Selecting among crystals that contain tin by Young's modulus

The aim is to find, among 11 crystals that contain tin, one whose Young's modulus equals 182 GPa within 7 GPa. Candidates are calculated one at a time with PET-OMat-S+D3(BJ), using UPET.

Values of mean nearest-neighbour distance for all candidates, known from earlier calculations, are collected in the table below.

```json
[
  {"candidate": "Li2WSnO6 (R3)", "mean nearest-neighbour distance (Å)": 1.9509},
  {"candidate": "TiSn3Se5S3 (Pm)", "mean nearest-neighbour distance (Å)": 2.5908},
  {"candidate": "GeSnBi4Te8 (Cm)", "mean nearest-neighbour distance (Å)": 3.0186},
  {"candidate": "Sn4Se3S5 (Cm)", "mean nearest-neighbour distance (Å)": 2.6214},
  {"candidate": "Mg2SiSnN4 (Aem2)", "mean nearest-neighbour distance (Å)": 1.8639},
  {"candidate": "ZrHfSn3Se5S5 (P3m1)", "mean nearest-neighbour distance (Å)": 2.6283},
  {"candidate": "WSnO5 (C2)", "mean nearest-neighbour distance (Å)": 1.9270},
  {"candidate": "Cs2SnPbCl6 (P4/m)", "mean nearest-neighbour distance (Å)": 2.9659},
  {"candidate": "Sn4SeS7 (P3m1)", "mean nearest-neighbour distance (Å)": 2.5967},
  {"candidate": "PtSnS4 (P3m1)", "mean nearest-neighbour distance (Å)": 2.4826},
  {"candidate": "HfSnCl8 (P2)", "mean nearest-neighbour distance (Å)": 2.3884}
]
```

The choice of candidates follows a trend from earlier results for crystals that contain tin: a larger mean nearest-neighbour distance mostly comes with a lower Young's modulus.

For GeSnBi4Te8, the first candidate, the Young's modulus comes out as 45 GPa.

To raise the result, we select HfSnCl8, with a smaller mean nearest-neighbour distance of 2.3884 Å. Its value is 15 GPa.

The result for HfSnCl8 moved away from the target, against the rule of thumb, so the mean nearest-neighbour distance is not the only factor. The search continues. Since the result falls short of the target, the next candidate has a smaller mean nearest-neighbour distance. This is Mg2SiSnN4 (1.8639 Å), which gives 193 GPa.

From the last two results, a linear estimate suggests a mean nearest-neighbour distance of about 1.8963 Å. Among the remaining crystals, WSnO5 (1.9270 Å) is closest, and its value is 178 GPa.

This crystal meets the target, and no further candidates are examined.